**Picking one crystal from crystals that contain hafnium by its volume per atom**

Target: a volume per atom of 11.11 Å³, within 0.70 Å³, among 10 crystals that contain hafnium. Calculations run one candidate at a time, with PBE in VASP. The mean atomic mass is already known for every candidate and is listed below.

```json
[
  {"candidate": "ScHf2O2", "structure": "P4mm", "mean atomic mass (u)": 87},
  {"candidate": "Hf2AuSb3", "structure": "P-4m2", "mean atomic mass (u)": 153},
  {"candidate": "Hf3H4", "structure": "I4/mmm", "mean atomic mass (u)": 77},
  {"candidate": "CaHf", "structure": "rock salt", "mean atomic mass (u)": 109},
  {"candidate": "HfBeP2", "structure": "P6/mmm", "mean atomic mass (u)": 62},
  {"candidate": "Hf3SiO8", "structure": "Immm", "mean atomic mass (u)": 58},
  {"candidate": "Zr4HfGe3", "structure": "P6_322", "mean atomic mass (u)": 95},
  {"candidate": "Hf4F3", "structure": "P-43m", "mean atomic mass (u)": 110},
  {"candidate": "Hf4Cl", "structure": "Im-3m", "mean atomic mass (u)": 150},
  {"candidate": "HfMoTe6", "structure": "Pm", "mean atomic mass (u)": 130}
]
```

For crystals that contain hafnium, earlier calculations found a larger volume per atom mostly where the mean atomic mass is higher. The next candidate is picked on that basis.

Zr4HfGe3 is calculated first and gives 19.85 Å³.

That is too high, so the next candidate should have a lower mean atomic mass: Hf3SiO8, with 58 u, which gives 11.47 Å³.

This is the crystal sought, and the search ends.